# A target strain normal to the plane for Si2GeO6 (C222): search over the biaxial strain in the (001) plane

The task is set for Si2GeO6 (C222). At which biaxial strain in the (001) plane does its strain normal to the plane come to 2.84 %, within 0.30 %? Calculations with PBEsol in GPAW 26.7.0 are used to answer this. Calculations can be carried out at -2.4, -1.2, +1.2 and +2.4 %, and at no other settings.

A first run at -1.2 % gives 1.49 %. -2.4 % is chosen next. The reason is that the current value is too low and a crystal that is stretched in a plane usually gets thinner across it. The run at -2.4 % gives 2.94 %. The tolerance is met, so no further runs are needed. Interpolated between runs, the exact value 2.84 % would lie at about -2.32 %.